At which biaxial strain in the (0001) plane does the minimum direct gap of GaN (wurtzite) come to 1.906 eV, within 0.010 eV? I tried to answer this with PBEsol calculations in VASP. The settings available to me were limited to 0, +0.8, +1.6 and +2.4 %.

My first run, at +1.6 %, gives 1.722 eV.
Too low, but a single run does not show which way the value moves. A second run at +0.8 % gives 1.833 eV.
Fitting a straight line to the last two runs points to about +0.27 %. The nearest setting, 0 %, gives 1.901 eV.
Since this is within the tolerance, there was no need for another run.